### Which of the crystals that contain zinc had the shear modulus we wanted

The question was which of 12 crystals that contain zinc had a shear modulus of 34 GPa, within 2 GPa. We calculated the shear modulus one candidate at a time, with MACE-MPA-0+D3(BJ) in MACE.

From earlier calculations we already had the volume per atom of each candidate, listed below.

```
candidate   structure  volume per atom (Å³)
MgZn4Cd3O8       P3m1                  13.7
Ta2Zn2O7        Fd-3m                  12.3
Rb2ZnNiCl6      P-3m1                  25.3
Zn3Be2HgS6       P3m1                  18.6
ZnH2O2          P-3m1                   8.3
MgZn5O6            Cm                  12.1
ZnBe3Se3S         R3m                  17.7
MgZn3CdTe5        R3m                  30.8
TiZnAs2S8          C2                  21.8
ZrZnO3            R3c                  12.0
ZnCd4TeSe4        R3m                  28.8
Sc2Zn2CdO6        R3m                  13.0
```

Earlier results for crystals that contain zinc showed that those with a larger volume per atom mostly had a lower shear modulus. We used that to guide the choice.

We picked MgZn5O6 to start with, and it came out at 40 GPa. The value was too high. Next came MgZn4Cd3O8, a crystal with a larger volume per atom (13.7 Å³), and it gave 27 GPa. Going by a straight line through the two latest results, we wanted a volume per atom near 12.8 Å³. That pointed to Sc2Zn2CdO6, with 13.0 Å³, which gave 35 GPa. This was the crystal we wanted, so we stopped there.